### Search over pressure for a target lattice parameter c of B2SbAs (P-4m2)

We search for the pressure that brings the lattice parameter c of B2SbAs (P-4m2) to 4.9065 Å ± 0.0080 Å, using PBEsol+D3(BJ) in GPAW. Calculations are available only at 0, 4, 8 and 12 GPa.

A first calculation at 0 GPa returns 4.9725 Å. The search moves to 8 GPa, because the value is too high and pressure usually shortens the lattice parameters. The result there is 4.8829 Å. With the target bracketed by the runs at 0 GPa and 8 GPa, the run at 4 GPa gives 4.9249 Å. Neither 4 GPa nor 8 GPa gives a result within the tolerance, although the target of 4.9065 Å lies between them and no setting exists in between. The best is 4 GPa, with 4.9249 Å. A straight line through both results meets the target at roughly 5.8 GPa.